For SiC (P-6m2), the biaxial strain in the (0001) plane that gives a volume per atom of 13.053 Å³ within 0.020 Å³ is determined with LDA, using CP2K. No settings other than -1.5, -1, -0.5 and 0 % can be used for runs.

The search is started at −0.5 %, where 13.157 Å³ is obtained. The value obtained so far is too high. Since stretching a crystal usually gives it more volume, −1.5 % was run next, and 12.925 Å³ was obtained. By linear estimate, the target should be reached at about −0.95 %. The next run is therefore made at −1 %, which gives 13.042 Å³. This is within the tolerance, and the search ends after three runs.

The table below lists every run described above, in the order performed.

```
strain (%)	volume per atom (Å³)
-0.5	13.157
-1.5	12.925
-1	13.042
```